### A screen of crystals of three elements by band gap

Here the question is which of 13 crystals of three elements gives a band gap of 1.327 eV. A deviation of 0.100 eV is allowed. The band gap is calculated candidate by candidate, using optB88-vdW in Quantum ESPRESSO 7.5. Before these calculations, the structures were relaxed. The method for that step was PBEsol. The table lists the mean atomic mass of each candidate. These values are already known.

| candidate | structure | mean atomic mass (u) |
|---|---|---|
| TaAgO3 | R-3c | 67.36 |
| LaCO | C2/m | 55.64 |
| GaIn3O6 | R3 | 51.02 |
| Ru3Mo3P2 | Pm | 81.63 |
| TaNbP2 | Pc | 83.95 |
| Cd3Te2S | Imm2 | 104.08 |
| HfTi3O8 | Cmmm | 37.51 |
| GaAl3As4 | Pmm2 | 56.29 |
| Mo2AsP3 | Cm | 59.96 |
| W2Mo3N5 | P-6m2 | 72.56 |
| MoAsP | Cm | 67.28 |
| Sc3In2N5 | I4/mmm | 43.45 |
| TiGe3O8 | P3m1 | 32.81 |

For crystals of three elements, earlier results link two properties. When the mean atomic mass is higher, the band gap is mostly smaller. The search follows this trend.

Start with HfTi3O8. The calculation gives 2.013 eV. The result is above the target. A crystal with a higher mean atomic mass is needed. GaIn3O6 has a mean atomic mass of 51.02 u, and it gives 1.384 eV. That is close enough to 1.327 eV. So this crystal is the answer. It took two runs.